The formation energy of GaInN2 (Cm) as a function of share of Ga replaced by Al: locating a target value

Our question concerns GaInN2 (Cm): which share of Ga replaced by Al yields a formation energy of -0.4894 eV/atom within 0.0200 eV/atom? We proceed by running PBE+D3(BJ) calculations in SIESTA 5.4.2. Calculations are available only at 0, 33.3, 66.7 and 100 %, so the answer has to be one of these settings.

Starting at 66.7 %, we find -0.6403 eV/atom.

The result lies below the target, and the direction is not yet known, so we add a run at 100 %. It gives -0.7793 eV/atom.

A straight line through the last two runs reaches the target at about 31 %. The nearest available setting is 33.3 %, which gives -0.4843 eV/atom.

This lies within the tolerance, so -0.4894 eV/atom counts as reached after three runs in total.